The aim here is to find the biaxial strain in the (001) plane at which the Poisson's ratio of SiO2 (rutile) comes to 0.2016, within 0.0020. Each step is a PBEsol calculation run in Quantum ESPRESSO. Since calculations could be done at 0, +0.8, +1.6 and +2.4 % only, the question must be answered among these values.

We begin at 0 % and obtain 0.2106. The first run used a setting at the end of the available range, and its result was too high. Only settings on one side therefore remain, and the next to try is +1.6 %, which gives 0.1892. The linear estimate from the last two runs is about +0.67 %. The nearest setting we can use is +0.8 %, giving 0.2005. That is close enough to 0.2016, and the search stops after three runs.

The following table summarises each run in turn, from first to last.

| strain (%) | Poisson's ratio |
|---|---|
| 0 | 0.2106 |
| 1.6 | 0.1892 |
| 0.8 | 0.2005 |